At what biaxial strain in the (001) plane does SeC2S2N2 (Pnma) have a volume per atom of 19.42 Å³, within 0.03 Å³? Calculations with r2SCAN+D3(BJ) in the unnamed code answer this. Of all possible settings, only 0, +1.2, +2.4 and +3.6 % are covered by calculations.

A first calculation at 0 % returns 19.21 Å³. So far the result is too low, and stretching a crystal usually gives it more volume. The search therefore moves to +1.2 %, which gives 19.41 Å³. That result meets the target of 19.42 Å³ within the tolerance, so no further runs are needed.